Target: a band gap of 3.6 eV (within 0.2 eV) among 14 crystals that contain tin. Candidates are calculated one at a time with G0W0@r2SCAN using VASP 6.6.1. Structures used here come from an earlier relaxation with HSE06. The candidates and their mean atomic masses, known in advance:

| candidate | mean atomic mass (u) |
|---|---|
| Si5SnN8 (Pm) | 26.51 |
| Zr3SnO8 (Immm) | 43.36 |
| ZrSiGeSnO8 (I-4m2) | 36.55 |
| ZrSnO4 (I4_1md) | 45.66 |
| TiSnO4 (I-4m2) | 38.43 |
| CdSn5S6 (C2/m) | 74.86 |
| Li8ZrSnO8 (Amm2) | 21.86 |
| CdSnO3 (R-3) | 55.82 |
| SiSn (P6_3mc) | 73.40 |
| CdCu2SnSe2S2 (Fmm2) | 72.53 |
| Li8GeSnO8 (Amm2) | 20.83 |
| Li8TiSnO8 (Amm2) | 19.45 |
| SiGeSn2O8 (I-4m2) | 38.84 |
| SrSnO3 (Pnma) | 50.87 |

Within crystals that contain tin, earlier data link a higher mean atomic mass with a smaller band gap in most cases. This guides the choice, and the rule is not applied beyond crystals that contain tin. Starting with Li8GeSnO8, the calculated band gap is 6.1 eV. Too high: the search moves to a higher mean atomic mass, choosing ZrSnO4 (I4_1md) (45.66 u). The result is 4.2 eV. Drawing a straight line through the last two results gives a mean atomic mass near 53.50 u. CdSnO3, with 55.82 u, is the closest left and gives 2.7 eV. The last two results, joined by a straight line, point to a mean atomic mass of about 49.72 u. Of the remaining crystals, SrSnO3 (50.87 u) is nearest, with 4.0 eV. The search did not find the wanted crystal. Its mean atomic mass should fall between 50.87 u and 55.82 u, going by the rule followed and the results from four runs. No candidate left untried lies in that interval. The closest result was for SrSnO3, with 4.0 eV.